To find the biaxial strain in the (0001) plane that gives KAgBr2 (P-3m1) a density of 4.587 g/cm³ within 0.008 g/cm³, I ran PBEsol calculations in Quantum ESPRESSO. Settings other than -1.5, -0.75, 0, +0.75 and +1.5 % cannot be run.

Starting at 0 % gives 4.548 g/cm³. The value so far is too low. Since stretching a crystal usually lowers its density, the next run was -1.5 %, which gave 4.626 g/cm³. A straight line through the last two runs reaches the target at about -0.75 %. The nearest available setting is -0.75 %, which gives 4.587 g/cm³. This meets the target of 4.587 g/cm³ within the tolerance, and the search stops after three runs.